To find the share of Ga replaced by Al that gives Ga2O3 (C2/m) a lattice parameter a of 12.125 Å within 0.008 Å, I ran a series of PBEsol calculations with VASP 6.6.1. I could run the calculations only at the following settings: 0, 25, 50, 75 and 100 %.

The starting point was 100 %, where the value came out as 11.811 Å. At the extreme setting used first, the result came out too low. This left settings on one side only, and the following run, at 75 %, gave 11.957 Å. According to a linear estimate, the target lies at about 46 %. The run at 50 %, as close to this as the settings allow, gave 12.110 Å. The change was in the right direction but too small. A run at 25 % gave 12.150 Å. This search found no suitable setting. For the neighbouring settings 25 % and 50 %, the results lie on either side of 12.125 Å, each outside the tolerance. I take 50 %, at 12.110 Å, as the closest, and linear interpolation suggests about 41 %.